### Biaxial strain in its plane as a route to a target electron affinity in Ge2NCl (single layer)

Calculations with PBE in CP2K are used to find at which biaxial strain in its plane the electron affinity of Ge2NCl (single layer) comes to 3.966 eV, within 0.008 eV. Runs could be performed at -1, 0, +1 and +2 % and at no other settings.

To begin with, a run at 0 % gives 3.991 eV.
A second run at +2 % is needed, because the value is too high and one run does not reveal which way to move. It gives 3.926 eV.
Drawing a straight line through the last two results puts the target near +0.8 %, so the next run is at +1 %, the closest setting available. It gives 3.951 eV.
Between 0 % and +1 %, which are neighbours among the available settings, the target of 3.966 eV is crossed, yet both results miss the tolerance. Of these, +1 % comes closest at 3.951 eV. Linear interpolation places the target near +0.6 %.